This entry identifies which of 11 crystals that contain aluminium has a minimum direct gap of 1.2 eV, within 0.1 eV. It calculates the minimum direct gap for one candidate at a time with LDA in PySCF 2.15.1. Before these calculations, a relaxation with r2SCAN fixed the crystal structures.

Each candidate comes with a known mean atomic mass, given below.

```
candidate	structure	mean atomic mass (u)
LiAlS2	P6_3/mmc	24.5
AlCdNO	Pmc2_1	42.3
ZnAlNO	Pmc2_1	30.6
Al3SbAs2	I-4m2	58.8
AlSb	wurtzite	74.4
Al3As2P	I-4m2	43.6
Al3InAs4	I-42m	61.9
InAlSb2	R3m	96.3
AlN	wurtzite	20.5
Al2InBiP2	Cm	73.3
AlGaB4N6	Pm	18.7
```

The search relies on a trend from earlier results for crystals that contain aluminium: where the mean atomic mass is higher, the minimum direct gap is mostly smaller.

Starting with AlGaB4N6, the search obtains 2.9 eV.

Since the value lies above the target, the search picks Al3SbAs2, whose mean atomic mass of 58.8 u is higher. It gives 1.1 eV.

This matches the target of 1.2 eV, and the search ends after two runs.